Adjusting the density of WMoO6 (P4cc) by biaxial strain in the (001) plane

At which biaxial strain in the (001) plane does WMoO6 (P4cc) attain a density of 5.71 g/cm³, within a tolerance of 0.01 g/cm³? Calculations with PBEsol in Quantum ESPRESSO 7.5 are used to answer this. Calculations are available only at the following settings: -1, -0.5, 0, +0.5 and +1 %.

A first calculation is carried out at +0.5 %. It gives 5.76 g/cm³. With the value too high, the relation that stretching a crystal usually lowers its density determines the side on which to continue. The run at +1 % returns 5.71 g/cm³. As this lies within the tolerance, the search terminates here.